## Setting the density of GeO2 (rutile) by varying the biaxial strain in the (001) plane

The aim is the biaxial strain in the (001) plane at which GeO2 (rutile) has a density of 6.064 g/cm³, to within 0.010 g/cm³. Calculations use PBEsol in Quantum ESPRESSO 7.5. Runs are restricted to -1.6, -0.8, 0, +0.8 and +1.6 %, and the search is confined to these settings.

First, -1.6 %: the run gives 6.268 g/cm³. It is known that stretching a crystal usually lowers its density. Because the current value is too high, the next run used 0 % and obtained 6.135 g/cm³. A linear estimate puts the target at roughly +0.85 %, so the next run is at +0.8 %, the closest setting. It gives 6.067 g/cm³. That result is within the tolerance, and the search stops after three runs.